The minimum direct gap of Ge2TeSe (single layer) as a function of biaxial strain in its plane: locating the target

We want the biaxial strain in its plane at which the minimum direct gap of Ge2TeSe (single layer) comes to 1.225 eV, give or take 0.020 eV, and we are finding it with HSE06@PBE in GPAW. The crystal structures were relaxed beforehand with r2SCAN+rVV10. We can carry out the calculations at 0, +1.5, +3 and +6 %, and at no other settings.

The first run, at 0 %, gives 0.990 eV.

A value that is too low from the very end of the range narrows things down to one side. Our next run therefore used +3 %, and it returned 1.226 eV.

This is close enough to the target of 1.225 eV, and we stop after two runs.

If we interpolate between the runs, a value of exactly 1.225 eV corresponds to about +2.99 %.